The target is a longitudinal speed of sound of 5.44 km/s with a tolerance of 0.30 km/s, among 9 crystals that contain silicon. Calculations use PBEsol in VASP 6.6.1, one candidate at a time. From earlier calculations, the candidates have the following volumes per atom:

| candidate | volume per atom (Å³) |
|---|---|
| Mg8SiGe3 (Pm-3m) | 21.332 |
| YNi2Si2 (I4/mmm) | 14.558 |
| VPtSi (half-Heusler) | 15.927 |
| HfSi2C3 (Cmc2_1) | 11.734 |
| Si3GeO8 (C2/m) | 8.237 |
| SnSiO4 (C222_1) | 16.244 |
| SiC (R-3m) | 10.927 |
| Cu2HgSiTe3S (Cm) | 25.044 |
| Si2Ge3Sn (Cm) | 23.689 |

Among crystals that contain silicon, a larger volume per atom has mostly gone with a lower longitudinal speed of sound in earlier results, and the search uses this. The first calculation, for Si3GeO8, gives a longitudinal speed of sound of 10.51 km/s. Since the value exceeds the target, we pick SnSiO4, with a larger volume per atom of 16.244 Å³. Its result is 2.92 km/s. Drawing a straight line through the last two points gives a volume per atom of about 13.586 Å³ for the target. YNi2Si2, with 14.558 Å³, is the nearest remaining candidate and gives 6.43 km/s. A straight line through the two latest results reaches the target at a volume per atom near 15.034 Å³. VPtSi has the closest volume per atom of the remaining crystals, 15.927 Å³, and yields 5.19 km/s. This is the crystal the search was looking for. It took four runs.